The question is which of 13 crystals of 5 elements has a volume per atom of 12.960 Å³, within 0.700 Å³. I calculated the volume per atom for one candidate at a time, with PBE in CP2K.

The candidates and their known mean atomic mass:

| candidate | mean atomic mass (u) |
|---|---|
| ZrHfTi2Pb4O12 (Imm2) | 69.3 |
| K2NaTaNb2O9 (Pm) | 40.8 |
| BaSrZrSnO6 (F-43m) | 53.1 |
| Ti2TaNi2PdGe3 (Amm2) | 79.8 |
| Mg2ZnCdAgAu (P-6m2) | 88.5 |
| GeSnSb2TeSe4 (Cm) | 97.6 |
| Al2GaIn2SbAs4 (Cm) | 77.5 |
| Ba2SrZr2Nb2O12 (R-3m) | 48.6 |
| AlGaIn2Sb2As2 (Pmm2) | 90.0 |
| BaCaZrHfO6 (Pmmm) | 54.3 |
| Cd3WPb3Sb2O14 (P321) | 70.0 |
| Na2Sr6BiSbO12 (R-3) | 49.7 |
| Co2Ni4PtIrSi8 (Pm) | 60.3 |

The choice was guided by earlier results for crystals of 5 elements. In those, a higher mean atomic mass mostly came with a larger volume per atom.

1. GeSnSb2TeSe4 came first. Its volume per atom is 29.640 Å³.
2. The result is above the target. I moved to a crystal with a lower mean atomic mass, Na2Sr6BiSbO12 with 49.7 u. It comes out at 15.821 Å³.
3. That is too high. So the next candidate has a lower mean atomic mass: K2NaTaNb2O9, at 40.8 u. It gives 13.057 Å³.

That settles it, after three runs in total.